The task is to find, among 13 crystals of space group Pmm2, a crystal with a shear modulus of 37.19 GPa, within 2.00 GPa. We calculate the shear modulus for one candidate after another, with r2SCAN in VASP.

The table below summarizes the formation energy of each candidate, taken from earlier calculations.

| candidate | formation energy (eV/atom) |
|---|---|
| TiWN2 | −1.20 |
| Al4Sb3P | −0.33 |
| SiGe | 0.01 |
| AlGaIn2Sb4 | −0.23 |
| Al4SbAs2P | −0.53 |
| AlInAsP | −0.52 |
| In4Sb3P | −0.25 |
| Al4As3P | −0.66 |
| AlGaPN | −0.63 |
| BaCaHf2O6 | −3.68 |
| In4BiSbP2 | −0.19 |
| Ga4As3P | −0.47 |
| Ga4SbAs3 | −0.38 |

In earlier results for crystals of space group Pmm2, crystals whose formation energy is higher mostly have a shear modulus that is lower. This gives us a reasonable order in which to try the candidates. The first candidate is AlGaIn2Sb4, and its shear modulus comes out as 26.93 GPa. That lies below the target, so we look for a lower formation energy. The choice is Ga4SbAs3, whose formation energy is −0.38 eV/atom, and the result is 43.87 GPa. Since the value is too high, the next candidate should have a higher formation energy. We take In4Sb3P, with −0.25 eV/atom, which gives 24.73 GPa. The result is below the target. We therefore choose a candidate with a lower formation energy, namely Al4Sb3P at −0.33 eV/atom, and obtain 36.24 GPa. This crystal is the one we were looking for, so the search ends here.